We now ask which of 10 selenium-doped crystals that contain bromine has a substitution energy of 1.750 eV, within 0.080 eV, calculating the substitution energy for one candidate at a time with PBE+D3(BJ) in VASP. Earlier calculations provide the distance to the site's neighbours for each of the candidates, and we collect these values in the table that follows.

```
candidate  crystal structure                                                                defect  mean distance to neighbours (Å)
Ti2BrN2Cl                R3m                                            Se-doped, cell of 24 atoms                           2.8133
CuIBr                  P-4m2                                            Se-doped, cell of 24 atoms                           2.3032
CdHgI2Br2              P-4m2                                            Se-doped, cell of 24 atoms                           2.6128
MgBr2              CdI2 type  Se-doped, −0.5% biaxial strain in the (0001) plane, cell of 27 atoms                           2.6072
Ru2I3Br3                Amm2                                            Se-doped, cell of 32 atoms                           2.3460
AuBr                P4_2/ncm   Se-doped, +1.2% biaxial strain in the (001) plane, cell of 32 atoms                           2.3952
LuScBr2O2               P4mm                                            Se-doped, cell of 24 atoms                           3.0350
CdHgBr4                P-4m2  Se-doped, +0.75% biaxial strain in the (001) plane, cell of 24 atoms                           2.5620
BiSBr                   Pnma                                            Se-doped, cell of 24 atoms                           2.8026
MgCdI2Br2               Pmm2                                            Se-doped, cell of 24 atoms                           2.6020
```

Our choice is guided by earlier results for selenium-doped crystals that contain bromine, in which a larger distance to the site's neighbours mostly went along with a higher substitution energy.

1. The search opens with Se-doped LuScBr2O2, whose calculated substitution energy is 2.600 eV.
2. As the last result is too high, we pick Se-doped Ti2BrN2Cl, whose distance to the site's neighbours of 2.8133 Å is smaller, and find 2.453 eV.
3. This is too high, so a crystal with a smaller distance to the site's neighbours is chosen next: Se-doped CdHgI2Br2, with a distance to the site's neighbours of 2.6128 Å. It gives 1.889 eV.
4. The straight line through the two most recent results reaches the target at a distance to the site's neighbours of about 2.5634 Å. Choosing the nearest remaining crystal, Se-doped CdHgBr4 with 2.5620 Å, we find 1.752 eV.

That falls within the tolerance, so the search ends here with this crystal after four runs.